For SrRuO3 (I4/mcm), we search for the biaxial strain in the (100) plane that brings the maximum atomic spin moment to 1.002 μB. A result within 0.008 μB counts as a match. The method is vdW-DF-C09, and the program is SIESTA. The crystal structures were relaxed with r2SCAN before these calculations. Only the following settings are possible for the runs: -1.2, 0, +1.2 and +2.4 %.

We begin with a run at +2.4 %. It gives 1.091 μB. The search started at one end of the range, and the result was too high. That leaves only the settings on one side. I chose 0 % for the next run. The result was 1.006 μB. This is within the tolerance, and the search is finished.